This section searches for the strain along [0001] under uniaxial stress that brings the band gap of WSe2 (P6_3/mmc) to 1.187 eV, within 0.030 eV. All runs use GFN1-xTB in tblite 0.8.0. Our runs are limited to the settings -4.5, -3, -1.5 and 0 %.

At 0 %, our first run yields 1.350 eV. I start at one end of the range, and the result is too high. This leaves settings on one side only. With -3 %, the value becomes 0.976 eV. From a linear estimate based on the last two runs, we expect the target near -1.3 %. We run at -1.5 %, the closest available setting, and obtain 1.201 eV. The search stops here, with three runs in total, because this value matches 1.187 eV closely enough.